## Pressure as a handle on the lattice parameter a of ZnS (R3m)

I looked for the pressure that brings the lattice parameter a of ZnS (R3m) to 3.74 Å, within 0.01 Å, using PBEsol in the unnamed plane-wave code. We can only run at 0, 3, 6 and 9 GPa, which means the closest match among those is the best we can report.

The first run, at 0 GPa, gives 3.79 Å.

The current value is too high, and pressure usually shortens the lattice parameters. That makes 3 GPa the sensible next step. It gave 3.74 Å. That sits within the tolerance of the target, so no further runs are needed. Total: two runs.